## Tuning the density of GaInAs2 (P-4m2) through the share of In replaced by Al

At which share of In replaced by Al does the density of GaInAs2 (P-4m2) come to 4.4 g/cm³, within 0.1 g/cm³? This is answered with calculations using PBEsol in the unnamed code. At settings other than 0, 33.3, 66.7 and 100 %, no runs could be done.

At 33.3 %, the first calculation gives 5.2 g/cm³.
Because the value is too high and one run gives no direction, a second calculation is done at 100 %. The result is 4.5 g/cm³.
This is within the tolerance, so the search ended after two runs.